I looked for a crystal among 12 crystals of the CsCl type with a maximum zone-centre phonon frequency without LO shift of 192 cm⁻¹, within 10 cm⁻¹, calculating the maximum zone-centre phonon frequency without LO shift for one candidate at a time with optB88-vdW in SIESTA 5.4.2.

The following table lists the mean atomic mass of each candidate, which was known before the search.

| candidate | mean atomic mass (u) |
|---|---|
| ZrZn | 78.3 |
| ZnFe | 60.6 |
| NiMo | 77.3 |
| GaCo | 64.3 |
| AlRu | 64.0 |
| AlCo | 43.0 |
| TiCo | 53.4 |
| OsSi | 109.2 |
| ZnCu | 64.5 |
| MgCu | 43.9 |
| TlBr | 142.1 |
| HfZn | 121.9 |

I picked the next candidate using a trend seen in earlier results for crystals of the CsCl type, where those with a higher mean atomic mass mostly have a lower maximum zone-centre phonon frequency without LO shift.

The first candidate is NiMo, whose maximum zone-centre phonon frequency without LO shift comes out as 50 cm⁻¹.

Since the result falls short of the target, the next candidate has a lower mean atomic mass. I took MgCu (43.9 u) and obtained 244 cm⁻¹.

From a linear estimate based on the last two results, the target corresponds to a mean atomic mass near 52.9 u. The closest remaining candidate is TiCo, with 53.4 u. Its result is 206 cm⁻¹.

Drawing a straight line through the two most recent results gives a mean atomic mass of roughly 56.9 u. I therefore calculated ZnFe (60.6 u), the nearest candidate left, and obtained 310 cm⁻¹.

This does not follow the rule of thumb: ZnFe lies further from the target. The mean atomic mass alone therefore does not decide the result, and I continued. Since the result exceeds the target, the next candidate has a higher mean atomic mass. I took ZnCu (64.5 u) and obtained 191 cm⁻¹.

This crystal is therefore the one I was looking for.